The task is to find the strain along [111] under uniaxial stress that brings the volume per atom of CoSi2 (fluorite) to 12.55 Å³, within 0.01 Å³, using PET-OMAD-S in UPET. Before guessing, remember that the setting can only be -0.5, 0, +0.5 and +1 %, because those are the runs we are able to do.

At 0 %, the first calculation comes out at 12.50 Å³.

So far the result is too low. We know that stretching a crystal usually gives it more volume. That points us to +0.5 %, which comes out at 12.52 Å³.

Drawing a straight line through these two points, the target falls at roughly +1.25 %. We go to +1 %, the closest setting we can use, and get 12.55 Å³.

Here the result is inside the tolerance, and the search is done after three runs.

Below is every run from the steps above, kept in the order they happened.

```
strain (%)  volume per atom (Å³)
0                          12.50
0.5                        12.52
1                          12.55
```